The aim is to find the biaxial strain in the (001) plane at which the mean nearest-neighbour distance of MgCdF4 (Cmmm) reaches 2.061 Å, to within 0.001 Å. The mean nearest-neighbour distance is calculated with PBE in SIESTA. Calculations are available only at the following settings: -0.5, 0, +0.5 and +1 %.

The first setting tried is 0 %, and the value there is 2.064 Å.

It is known that stretching a crystal usually moves its atoms apart. With the current value too high, the next run therefore uses −0.5 % and returns 2.061 Å.

The result agrees with the target of 2.061 Å within the tolerance, so the search stops here.